Finding the biaxial strain in the (001) plane that gives Ta2W2C3N (Fmm2) a target mean nearest-neighbour distance

I wanted to find the biaxial strain in the (001) plane at which the mean nearest-neighbour distance of Ta2W2C3N (Fmm2) reaches 2.1502 Å, within 0.0030 Å, using PET-MAD-S 1.6 calculations in UPET 0.3.1. I can only run calculations at the following settings: -4.5, -3, -1.5 and 0 %.

I started at 0 % and obtained 2.2054 Å. So far the result is too high. It is known that stretching a crystal usually moves its atoms apart. On that basis I continued with -1.5 %, which gave 2.1885 Å. A straight line through the last two runs reaches the target at about -4.9 %. The nearest available setting is -4.5 %, which gave 2.1505 Å. The result lies within the tolerance of the target, so no further runs are needed.

I summarize the runs in the table that follows, keeping the order in which they were run.

| strain (%) | mean nearest-neighbour distance (Å) |
|---|---|
| 0 | 2.2054 |
| -1.5 | 2.1885 |
| -4.5 | 2.1505 |